The aim is to find the strain along [001] under uniaxial stress at which the minimum direct gap of Si3Ge4Sn (P-4m2) comes to 0.39 eV, within 0.01 eV, using GFN1-xTB calculations in tblite 0.8.0. Calculations can be carried out only at the following settings: -1.6, -0.8, 0, +0.8 and +1.6 %.

The first run, at 0 %, gives 0.37 eV. The result lies below the target, but one run cannot tell which way to move. At +0.8 %, the second run gives 0.39 eV. The search is complete, since this value is within the tolerance.